### Finding the pressure that gives TaN (WC type) a target lattice parameter c

The target here is a lattice parameter c of 2.8499 Å for TaN (WC type), accepted within 0.0020 Å. Runs at different values of the pressure are calculated with PET-MAD-S 1.6 in UPET 0.3.1 until one meets it. Runs are available only at the following settings: 0, 3, 6 and 12 GPa.

Starting at 0 GPa, the calculation returns 2.8698 Å. The current result is too high. Since pressure usually shortens the lattice parameters, the next setting is chosen on the side that corrects this, which is 6 GPa. It gives 2.8507 Å. With this result inside the tolerance, the workflow stops, having used two runs in total.